# A search among crystals that contain aluminium for a chosen minimum direct gap

Which of 10 crystals that contain aluminium has a minimum direct gap of 5.627 eV, within 0.100 eV? We calculate the minimum direct gap with mBJ in VASP, one candidate at a time. All calculations start from structures previously relaxed with r2SCAN.

The table gives the known mean atomic mass of every candidate.

\begin{tabular}{lrr}
\hline
candidate & structure & mean atomic mass (u) \\
\hline
LaTa2AlS8 & C2 & 65 \\
Al2GaSb2As & Imm2 & 74 \\
TiAl2PbO6 & I-42m & 41 \\
AlIn3N4 & Pm & 53 \\
Al3InN4 & Cm & 31 \\
ScAl3O6 & Cm & 22 \\
YAlGa2N4 & I-4 & 39 \\
Sr2NbAlO6 & P4/mmm & 39 \\
Al3InS6 & Cm & 39 \\
LaAl2BiO6 & R32 & 50 \\
\hline
\end{tabular}

We can use a trend from earlier results for crystals that contain aluminium: those with a higher mean atomic mass mostly show a smaller minimum direct gap.

First, Al3InN4 is calculated, with a result of 3.218 eV. The value is too low. ScAl3O6, whose mean atomic mass is lower at 22 u, comes next and gives 5.598 eV. This crystal meets the target within the tolerance, and no further candidates need to be checked.